Which of 8 crystals of space group P3m1 comes to a volume per atom of 11.84 Å³, within 1.00 Å³, is found by calculating the candidates one after another with PET-OMat-S in UPET. Each candidate comes with a known mean atomic mass, as listed here.

| candidate | mean atomic mass (u) |
|---|---|
| ZnPb2Te2S | 127.84 |
| Rb5Ag3 | 93.87 |
| TiNb | 70.39 |
| GaIn5As3P3 | 80.13 |
| LuAl3N4 | 38.99 |
| NbAl2Mo3N6 | 43.23 |
| Ga8P3N5 | 45.05 |
| La2InAu2Ge | 143.20 |

Previous results for crystals of space group P3m1 point to a pattern. Those with a higher mean atomic mass tend to have a larger volume per atom, and this pattern steers the search. The calculation for ZnPb2Te2S, the first candidate, gives 36.01 Å³. To bring the value down toward the target, we take TiNb, with a lower mean atomic mass of 70.39 u. Its result is 18.07 Å³. Joining the last two results with a straight line points to a mean atomic mass near 50.44 u. The closest remaining candidate is Ga8P3N5, at 45.05 u, which yields 14.83 Å³. Too high, so we move to a lower mean atomic mass. The choice is LuAl3N4, whose mean atomic mass is 38.99 u, and its result is 12.10 Å³. The target of 11.84 Å³ has now been reached closely enough, and this crystal ends the search after four runs.